# Screening films with (110) faces that contain tellurium for a target ionisation energy

The search looked for an ionisation energy of 4.995 eV, within 0.050 eV, among 14 films with (110) faces that contain tellurium. Each candidate was calculated in turn in VASP 6.6.1 at the PBE level. The following table lists the mean nearest-neighbour distance of every candidate, as obtained in earlier calculations.

| candidate | crystal structure | film | mean nearest-neighbour distance (Å) |
|---|---|---|---|
| ReMoTe2S2(110) | Imm2 | 10.2 Å | 2.475 |
| BaTe(110) | rock salt | 22.6 Å | 3.482 |
| SnPbTe2(110) | P4/mmm | 16.2 Å | 3.144 |
| ZnTe(110) | zinc blende | 10.9 Å | 2.637 |
| Sn2TeS3(110) | Imm2 | 16.3 Å | 2.631 |
| Cd2TeS(110) | – | 9 Å, S at the surface | 2.624 |
| HgTe(110) | zinc blende | 9.4 Å | 2.805 |
| MgPb2Te2Se(110) | I4mm | 9.4 Å | 2.917 |
| Na2Te(110) | – | 8 Å, Na at the surface | 3.101 |
| Na2Ag4Te3(110) | – | 8 Å, Ag at the surface | 2.906 |
| Cd2TeSe(110) | – | 9 Å, Se at the surface | 2.703 |
| AlCuTe2(110) | I-42d | 8.6 Å | 2.573 |
| Cd5Te3S2(110) | – | 12 Å, S at the surface | 2.684 |
| Hg3TeS2(110) | – | 7 Å, S at the surface | 2.656 |

The choice of candidates followed earlier results for films with (110) faces that contain tellurium, in which a larger mean nearest-neighbour distance mostly came with a lower ionisation energy.

ZnTe(110) was calculated first. Its ionisation energy was 5.193 eV. Since the value exceeded the target, the next candidate was Cd2TeSe(110), with a larger mean nearest-neighbour distance of 2.703 Å. Its result was 5.487 eV. Contrary to the rule of thumb, Cd2TeSe(110) gave a value further from the target. The mean nearest-neighbour distance alone did not decide the outcome. Since the value exceeded the target, the next candidate was MgPb2Te2Se(110), with a larger mean nearest-neighbour distance of 2.917 Å. Its result was 4.515 eV. The straight line through the last two points reached the target at a mean nearest-neighbour distance near 2.811 Å. The next candidate was therefore HgTe(110), whose mean nearest-neighbour distance is 2.805 Å. It gave 4.995 eV. With this result the crystal sought was found, and no further candidates were calculated.